Our goal is to find, among 13 crystals that contain gallium, a crystal with a band gap of 5.58 eV, to within 0.20 eV. The band gap is calculated with mBJ in VASP, one candidate at a time. We took the structures as relaxed with PBEsol and did not relax them again. For every candidate we already know the mean atomic mass, listed below.

| candidate | structure | mean atomic mass (u) |
|---|---|---|
| Ga3AsP2 | I-4m2 | 57.7 |
| AlGaIn2O6 | P-6m2 | 42.2 |
| AlGa4Sb5 | I-4 | 91.5 |
| ScGa2InO6 | P-3m1 | 39.5 |
| LiGaO2 | P4_12_12 | 27.2 |
| Al3Ga4N7 | R3m | 32.7 |
| Al3GaSb4 | P3m1 | 79.7 |
| LiGaSe2 | I-42d | 58.7 |
| ScGa3O6 | R3 | 35.0 |
| Al5GaAs6 | Pm | 54.5 |
| GaInCu2Te4 | I-4 | 102.8 |
| Ga3In3Sb3AsP2 | Pm | 88.0 |
| Ga3In3Sb3As2P | Pm | 91.6 |

Among crystals that contain gallium, earlier results show that a higher mean atomic mass mostly comes with a smaller band gap. This guides which candidate we try next.

Our first choice is Ga3AsP2, and we get 2.21 eV. As the result falls short of the target, LiGaO2, with a lower mean atomic mass of 27.2 u, is calculated next and gives 5.54 eV. This is the one, so we stop the search here.